Which of the 12 crystals that contain manganese reaches a net spin moment per atom of 0.76 μB, within 0.06 μB? The candidates are calculated in turn with PBEsol, using GPAW.

For each candidate, the density of states near the Fermi level has already been calculated. These values are collected in the following table.

| candidate | structure | DOS within 0.2 eV of the Fermi level (states/eV per atom) |
|---|---|---|
| MnZnSe2 | P-3m1 | 0.3 |
| Mn3FeTe4 | P-3m1 | 0.8 |
| HfMnSi2 | Pmn2_1 | 0.4 |
| Mn2FeCo | Heusler | 1.0 |
| Mn2TeS | P3m1 | 0.7 |
| MnIrSb | half-Heusler | 0.4 |
| MnFeB2 | Pmn2_1 | 0.6 |
| LaMnRuSi2 | I-4m2 | 0.5 |
| MnGaNiPt | F-43m | 0.6 |
| MnCoPdPt | P4mm | 0.9 |
| La2MnAlO6 | C2/m | 0.2 |
| MnCrB8 | C2/m | 0.2 |

For crystals that contain manganese, earlier results indicate that a higher density of states near the Fermi level mostly goes with a larger net spin moment per atom, and the choice of candidates is guided by this.

1. We begin with MnCrB8, which gives 0.05 μB.
2. The value is below the target, which points to a higher density of states near the Fermi level. Accordingly, LaMnRuSi2 (density of states near the Fermi level 0.5 states/eV per atom) is calculated and gives 0.50 μB.
3. From the last two results, a linear estimate places the target near a density of states near the Fermi level of 0.7 states/eV per atom. Mn2TeS, with 0.7 states/eV per atom, is the nearest candidate left and gives 2.39 μB.
4. The result exceeds the target. The next candidate therefore has a lower density of states near the Fermi level: MnFeB2 (0.6 states/eV per atom), which gives 0.76 μB.

The result falls within the tolerance, and the search among the crystals stops here after four runs.